## The mean nearest-neighbour distance of HfTi3O8 (C2/m) as a function of biaxial strain in the (001) plane

Using GPAW 26.7.0 with PBE, we search for the biaxial strain in the (001) plane giving HfTi3O8 (C2/m) a mean nearest-neighbour distance of 1.988 Å, within 0.002 Å. The available settings are 0, +1.2, +2.4 and +3.6 %, and runs are limited to these.

At +3.6 %, the first result is 2.010 Å. It is known that stretching a crystal usually moves its atoms apart. As the current value is too high, the search moves to +2.4 % and obtains 2.000 Å. Next, a linear estimate: about +1.0 %. The nearest available setting is +1.2 %, and it gives 1.988 Å. The target of 1.988 Å is thus met within the tolerance after three runs.